Using VASP with PBEsol, we determine the strain along [001] under uniaxial stress at which the volume per atom of Li2CrF6 (P4_2/mnm) comes to 10.250 Å³, allowing a tolerance of 0.004 Å³. Runs are limited to -0.5, 0, +0.5 and +1 %, and no intermediate settings are available.

A first calculation is made at −0.5 % and gives 10.219 Å³. So far the value is too low. It is known that stretching a crystal usually gives it more volume. The search therefore moves to 0 %, which gives 10.248 Å³. The target value is thus reached within the tolerance, and the search ends at this point.